Finding the biaxial strain in the (100) plane that gives KNbO3 (Amm2) a target volume per atom

We want to find the biaxial strain in the (100) plane that brings the volume per atom of KNbO3 (Amm2) to 12.83 Å³, give or take 0.02 Å³, using PBEsol in VASP 6.6.1. Runs can be done at -2.25, -1.5, -0.75 and 0 %, but not at any setting in between or beyond.

The search begins at -1.5 %, with a result of 12.54 Å³. The value we have is too low, and we know that stretching a crystal usually gives it more volume. That points us to -0.75 %. This run gives 12.68 Å³. A straight line through the last two runs reaches the target at about +0.05 %. The nearest available setting is 0 %, which gives 12.83 Å³. That meets the target: at 0 % the result is 12.83 Å³, after three runs in total.